Among 13 films with (11-20) faces that contain platinum, one with a maximum atomic spin moment within 0.10 μB of 0.76 μB is sought. Calculations are performed with PBEsol in VASP for a single candidate at a time. The density of states near the Fermi level of each candidate is known from earlier calculations and is listed below.

```
candidate           crystal structure                    film  DOS within 0.2 eV of the Fermi level (states/eV per atom)
Co2Ni2Pt(11-20)                   R3m                   7.7 Å                                                        1.4
NiPt(11-20)                      R-3m                   9.4 Å                                                        1.6
Co3Pd2Pt(11-20)                     –  8 Å, Pt at the surface                                                        1.3
Ni3Cu2Pt(11-20)                     –  7 Å, Pt at the surface                                                        1.3
MnAlPt(11-20)                P6_3/mmc                   8.6 Å                                                        0.7
MnFeNiPt(11-20)                   R3m                   5.3 Å                                                        1.2
CrPtTe2(11-20)                  P-3m1                   6.2 Å                                                        0.7
Co3Ni3Pd2Pt(11-20)                  –  8 Å, Pt at the surface                                                        1.3
CoPt(11-20)                      R-3m                   9.3 Å                                                        1.2
CoNiPt2Si2(11-20)                 R3m                   7.7 Å                                                        0.6
CoCuPt(11-20)                    P3m1                   4.0 Å                                                        1.3
FePt(11-20)                      R-3m                   5.4 Å                                                        1.0
Ni6Pt(11-20)                     R-3m                   6.4 Å                                                        1.8
```

The choice of candidates is guided by earlier results for films with (11-20) faces that contain platinum, in which a higher density of states near the Fermi level mostly accompanies a smaller maximum atomic spin moment. The first calculation, for Co3Pd2Pt(11-20), gives 1.99 μB. The value is above the target. A higher density of states near the Fermi level is therefore sought, and Ni6Pt(11-20) (1.8 states/eV per atom) is calculated next, giving 0.81 μB. Accordingly, this is the crystal sought, and the search is concluded.